I wanted to find the strain along [110] under uniaxial stress at which the mean nearest-neighbour distance of W7Mo (P-4m2) reaches 2.6215 Å, within 0.0009 Å, using EAM calculations in LAMMPS. In this setup, runs are possible only at -2, -1, 0, +1 and +2 %.

I started at +1 % and obtained 2.6244 Å. So far the result is too high. It is known that stretching a crystal usually moves its atoms apart. On that basis I continued with 0 %, which gave 2.6221 Å. The result lies within the tolerance of the target, so no further runs are needed.